Searching crystals of space group P-4m2 for a chosen transverse speed of sound

In this example we search 10 crystals of space group P-4m2 for one with a transverse speed of sound of 5.36 km/s, within 0.10 km/s. Each candidate's transverse speed of sound is calculated in turn with PBEsol in VASP.

Before we begin, it helps to look at the mean nearest-neighbour distance of each candidate, known from earlier calculations.

```
candidate    mean nearest-neighbour distance (Å)
NbSi3C4                                    1.920
Ga2PN                                      2.099
Al3GaSb2As2                                2.541
Al3CuP2Te2                                 2.444
Ga2AsP                                     2.388
HfTiNi2Sn2                                 2.573
NaLiHgTe2                                  2.897
MgCdSe2                                    2.587
GaAl3N4                                    1.901
InAlN2                                     1.975
```

Earlier results for crystals of space group P-4m2 show that those with a larger mean nearest-neighbour distance mostly have a lower transverse speed of sound. We use this to guide our choice.

First, NaLiHgTe2: the calculation gives 1.46 km/s. The result is below the target, so the next candidate should have a smaller mean nearest-neighbour distance. We choose GaAl3N4, with 1.901 Å, and get 5.36 km/s. This is close enough, so this crystal is our answer after two runs.